# Finding the strain along [111] under uniaxial stress that gives InAs (zinc blende) the mean nearest-neighbour distance we want

We want the strain along [111] under uniaxial stress at which the mean nearest-neighbour distance of InAs (zinc blende) reaches 2.6314 Å, within 0.0007 Å, and we find it with PET-MAD-S 1.6+D3(BJ) calculations in UPET 0.3.1. The settings we can actually compute are -1, 0, +1 and +2 %, and that is the full list.

Running first at 0 %, we get 2.6294 Å.

Right now we are too low. Here the physics helps: stretching a crystal usually moves its atoms apart. That points us to +1 %, which gives 2.6312 Å.

That falls inside the tolerance around the target, and we are done after two runs.